Among 8 crystals of space group P-3m1, the search looks for a band gap of 4.42 eV, within 0.10 eV. Each candidate is calculated in turn with PBEsol in SIESTA 5.4.2. The geometries come from an earlier relaxation with rev-vdW-DF2.

The candidates and their known mean atomic masses:

```
candidate  mean atomic mass (u)
Au2Ge2Te5                 130.8
Sc2Ge2Te5                  97.0
GeBi4Te7                  150.1
Ga2Ge2Te5                 102.5
MgP2H8                      8.6
MgGa2H8                    15.6
MgIn2H8                    23.8
MgB2H8                      4.9
```

Earlier results for crystals of space group P-3m1 show that those with a higher mean atomic mass mostly have a smaller band gap. This guides the choice here.

1. The search starts with Ga2Ge2Te5, which gives 0.00 eV.
2. Too low. Next comes MgB2H8, with a lower mean atomic mass of 4.9 u, giving 4.43 eV.

The result for MgB2H8, 4.43 eV, is within tolerance. In all, two runs.